The task is to find the strain along [100] under uniaxial stress that gives TiO2 (P4_2/mnm) a static permittivity of 579, to within 10. The static permittivity is calculated with PBEsol in VASP. Only the settings -2, -1, 0, +1 and +2 % can be computed.

A first calculation at −2 % gives 363. With the first run at the edge of the range and its value too low, one side of the range is closed. The next run is at −1 %. Its value is 402. A further step in the same direction is needed. The run at +1 % gives 502. By a linear estimate, the target lies at about +2.5 %. The closest setting we can use is +2 %, which gives 586. This meets the target of 579 within the tolerance. The search stops after four runs.

The complete sequence of runs is given in the table that follows. Each row corresponds to one run, in chronological order.

```
strain (%)  static relative permittivity
−2                                   363
−1                                   402
1                                    502
2                                    586
```